A search for a given density among crystals of space group P3

We search 13 crystals of space group P3 for a density of 2.625 g/cm³, within 0.300 g/cm³, using LDA calculations in VASP, one candidate after another. Below, the known mean atomic mass of each candidate is listed:

| candidate | mean atomic mass (u) |
|---|---|
| Cs4WSeO6 | 74.20 |
| TiSi3O8 | 21.68 |
| Ta4NbVN6 | 79.31 |
| Cs4WSO6 | 70.29 |
| Zn6Te4SeS | 84.48 |
| Cs3RbWSeO6 | 70.25 |
| Li2SnBiAsS6 | 55.35 |
| Cs4WTeO6 | 78.26 |
| Si3SnO8 | 27.58 |
| Ta2Nb3VN6 | 64.63 |
| K2SnBiAsS6 | 61.20 |
| Mg6Te4SeS | 63.94 |
| Si3GeO8 | 23.74 |

In earlier results for crystals of space group P3, crystals with a higher mean atomic mass mostly show a higher density. That is the rule used here to select candidates. The search begins with K2SnBiAsS6, whose density is 4.030 g/cm³. Since the result is too high, we pick a crystal with a lower mean atomic mass, namely Li2SnBiAsS6 (55.35 u), and get 4.579 g/cm³. For Li2SnBiAsS6, the value moved the wrong way. The mean atomic mass alone does not decide the outcome, so we keep going. Since the result is too high, we pick a crystal with a lower mean atomic mass, namely Si3SnO8 (27.58 u), and get 2.665 g/cm³. This crystal matches the target of 2.625 g/cm³ within the tolerance, so it is the one we were looking for.